**Finding the biaxial strain in the (0001) plane at which SnPbO2 (R3m) reaches a target density**

Calculations with PBE in VASP are used to find the biaxial strain in the (0001) plane at which the density of SnPbO2 (R3m) equals 7.66 g/cm³ within 0.02 g/cm³. The choice is limited to -3, -1.5, 0, +1.5 and +3 %, since calculations are possible at these settings and at no others.

Starting at −3 %, the result is 7.98 g/cm³.

It is known that stretching a crystal usually lowers its density. Because the current value is too high, the next run used −1.5 % and obtained 7.86 g/cm³.

By a straight line through the last two runs, the target lies at about +1.0 %. Taking the nearest setting, +1.5 %, the result is 7.66 g/cm³.

This is within the tolerance. The search is complete after three runs.